I looked among 12 crystals of four elements for a maximum zone-centre phonon frequency without LO shift of 245.13 cm⁻¹, within 20.00 cm⁻¹. The maximum zone-centre phonon frequency without LO shift was calculated for one candidate after another, with MACE-MPA-0 in MACE 0.3.16. I start from the volumes per atom obtained in earlier calculations, which the table below gives for each candidate.

```
candidate     structure  volume per atom (Å³)
Fe2CoNi3Pt2        Pmmm                12.577
GaInTeSe           Ima2                29.520
Ca2ScRuO6          C2/m                12.326
Ce2CdPt2Pb           Cm                24.738
ZrSn2PbO6         Fm-3m                14.998
K2LaNdO4          I-4m2                17.999
La2SnPbO6           R-3                16.705
Y2ScInN4          I-4m2                13.507
Al2Co3Ni2Cu3         Pm                11.904
KLaRu2S6         P4/mmm                20.695
MgTiB2O6            R-3                 9.445
HfW5CN5            P3m1                10.402
```

For crystals of four elements, earlier results indicate that a larger volume per atom mostly goes with a smaller value of maximum zone-centre phonon frequency without LO shift, and I chose the candidates with this in mind.

1. For the first candidate, MgTiB2O6, the maximum zone-centre phonon frequency without LO shift is 1170.59 cm⁻¹.
2. That is too high, so I turned next to a crystal with a larger volume per atom: GaInTeSe, whose volume per atom is 29.520 Å³. It gives 237.62 cm⁻¹.

I therefore take this crystal as the answer to the search, after two runs in total.